The task is to find, among 12 crystals that contain nitrogen, a crystal whose minimum optical phonon frequency is 178.7 cm⁻¹, with a tolerance of 7.0 cm⁻¹. Each candidate is calculated in turn using PBEsol in CP2K 2026.2. Each candidate's volume per atom, known from earlier work of this kind, is given in the table that follows.

| candidate | volume per atom (Å³) |
|---|---|
| YGaN2 (P-4m2) | 14.62 |
| ZrTaCN (P4/mmm) | 11.40 |
| InB3N4 (P-43m) | 8.11 |
| NbVN2 (Pmm2) | 9.59 |
| Ca2H3NO6 (P-62m) | 9.68 |
| ZnGeN2 (R3m) | 11.78 |
| TiVN2 (Pmm2) | 8.97 |
| YInN2 (P3m1) | 16.79 |
| HfCdN2 (P3m1) | 13.44 |
| B2AsN (P-4m2) | 9.54 |
| YInN2 (R-3m) | 13.54 |
| ScInN2 (R-3m) | 11.99 |

The choice is guided by earlier results for crystals that contain nitrogen, in which those with a larger volume per atom mostly have a lower minimum optical phonon frequency. First, YInN2 (R-3m) is calculated, giving 108.2 cm⁻¹. Since the value falls short of the target, the next candidate should have a smaller volume per atom. This is ZrTaCN, at 11.40 Å³, which yields 177.8 cm⁻¹. This crystal meets the requirement, and the search is complete.